Calculations with PET-OMat-S in UPET 0.3.1 determine the share of Ni replaced by Co at which the lattice parameter a of Al2FeNi (Heusler) comes to 5.7327 Å, within 0.0020 Å. Calculations are available only at 0, 25, 50, 75 and 100 %.

The first run, at 100 %, gives 5.7163 Å. With the first run at an extreme setting giving too low a value, the search can continue on one side only. It continues with 75 %, which gives 5.7184 Å. Not far enough yet. Continuing to 25 % gives 5.7279 Å. The last step went the right way but not far enough, so the next run is at 0 %, further on. It gives 5.7384 Å. Between the neighbouring settings 0 % and 25 %, the results pass the target 5.7327 Å without either coming within the tolerance. Setting 25 % comes closest, with 5.7279 Å. By linear interpolation the target would be reached at about 14 %.